Finding the biaxial strain in the (001) plane that gives AlGa2N3 (Cmc2_1) a chosen mean nearest-neighbour distance

The aim is to find the biaxial strain in the (001) plane that brings the mean nearest-neighbour distance of AlGa2N3 (Cmc2_1) to 1.8973 Å, to within 0.0010 Å. Calculations use MACE-MPA-0 in MACE. Runs can only be done at -2.4, -1.6, -0.8 and 0 %.

First, at 0 %: 1.9232 Å. The value so far is too high. Since stretching a crystal usually moves its atoms apart, the next run uses -0.8 %, which gives 1.9143 Å. The linear estimate from the last two runs is about -2.33 %. At -2.4 %, the nearest setting available, the result is 1.8969 Å. The target of 1.8973 Å is thus met within the tolerance after three runs.